**Mn3FeGe4 (R3): adjusting pressure to reach a set lattice parameter a**

At what pressure does Mn3FeGe4 (R3) have a lattice parameter a of 6.6072 Å, within 0.0060 Å? MACE-MPA-0 runs in MACE 0.3.16 are used to find out. Runs are possible only at 0, 2, 4 and 6 GPa.

The first run, at 2 GPa, gives 6.6852 Å.

Current value: too high. It is known that pressure usually shortens the lattice parameters. Accordingly, 6 GPa comes next and gives 6.6104 Å.

Here the search ends, since the result is within the tolerance.